Target: a volume per atom of 11.771 Å³ for MgZn2O3 (P3m1), within 0.006 Å³. To get there, the biaxial strain in the (0001) plane is changed and each run is calculated in LAMMPS with rigid-ion Morse. The available settings are -0.75, 0, +0.75 and +1.5 %, and no others can be run.

First run at −0.75 %: 11.714 Å³.

Current value too low. As stretching a crystal usually gives it more volume, 0 % is the setting to try now. It gives 11.771 Å³. This meets the target of 11.771 Å³. Search ends.